Setting the mean nearest-neighbour distance of Al2SiO5 (Pnma) by adjusting the biaxial strain in the (100) plane

The aim is to find the biaxial strain in the (100) plane giving Al2SiO5 (Pnma) a mean nearest-neighbour distance of 1.6617 Å, accurate to 0.0007 Å. Each run is a rigid-ion Morse calculation in LAMMPS. The set of possible runs is fixed: -3, -1.5, 0, +1.5 and +3 %.

The first run, at −3 %, gives 1.6484 Å. So far the result is too low, and we know that stretching a crystal usually moves its atoms apart. That points to −1.5 % as the next setting. It gives 1.6562 Å.

The linear estimate based on the last two results is about −0.4 %, so the next run is at 0 %, the nearest available setting. It gives 1.6602 Å. Right direction, not far enough: the next run goes on to +1.5 % and gives 1.6638 Å. Between the neighbouring settings 0 % and +1.5 % the result crosses 1.6617 Å, but neither run is within the tolerance, so no available setting will do. The closest result is 1.6602 Å, from 0 %. A linear estimate places the target at about +0.6 %.

Here is the full list of runs from this section, in the order they were run.

| strain (%) | mean nearest-neighbour distance (Å) |
|---|---|
| −3 | 1.6484 |
| −1.5 | 1.6562 |
| 0 | 1.6602 |
| 1.5 | 1.6638 |